**Finding a crystal with a given mean nearest-neighbour distance among crystals of space group Amm2**

Which of 12 crystals of space group Amm2 has a mean nearest-neighbour distance of 1.8657 Å, within 0.0300 Å? To find out, we calculate the mean nearest-neighbour distance with MACE-MPA-0 in MACE for one candidate after another. Before the search, we already know the mean atomic mass of each candidate, as listed below.

```
candidate      mean atomic mass (u)
Ni2Pd4Ge3                     84.55
TiNbAl4                       41.45
Ga3BP3N                       40.86
ZnCd3SeS3                     72.22
Mn2AsPO8                      28.65
Fe2CoPt                       91.43
NbSb2AsO10                    40.81
Na12CuAgHg2O8                 40.69
KInCu2O4                      43.13
Co3Ni5B4                      42.79
ScBi3Se2O4                    89.38
BaZrSi2                       71.18
```

We rely on a trend seen in earlier results for crystals of space group Amm2. Those with a higher mean atomic mass mostly have a larger mean nearest-neighbour distance.

The search begins with TiNbAl4, and the result is 2.7228 Å. The result lies above the target, so the search moves to a lower mean atomic mass. Mn2AsPO8, at 28.65 u, gives 1.6790 Å. Too low. Moving to a higher mean atomic mass, the search takes NbSb2AsO10, at 40.81 u, which returns 1.8598 Å. This crystal meets the target of 1.8657 Å, and the search stops after three runs.